We search 8 crystals that contain calcium for one with an elastic constant C12 of 43.84 GPa to within 3.00 GPa, running SevenNet-l3i5+D3(BJ) calculations in SevenNet one candidate at a time. From earlier calculations we already know the volume per atom of each candidate:

| candidate | structure | volume per atom (Å³) |
|---|---|---|
| Ca4PdS6 | R-3c | 20.62 |
| CaMg2N2 | P-3m1 | 12.95 |
| Ca2TiMnO6 | P4/mmm | 11.11 |
| BaCaSn2O6 | P4/mmm | 13.80 |
| Sr2Ca2BiSbO | I4mm | 27.65 |
| CaPb2I6 | P3m1 | 41.08 |
| CaIn2Te4 | I-4 | 34.34 |
| CaMg2Bi2 | P-3m1 | 29.27 |

In earlier results for crystals that contain calcium, volume per atom and elastic constant C12 mostly move in opposite directions: a larger volume per atom tends to mean a lower elastic constant C12. Our first calculation is for CaIn2Te4, and it gives an elastic constant C12 of 18.50 GPa. That is too low, so the next candidate should have a smaller volume per atom: Sr2Ca2BiSbO, with 27.65 Å³. It gives 41.44 GPa. That lies close enough to 43.84 GPa, so this is the crystal the search was meant to find.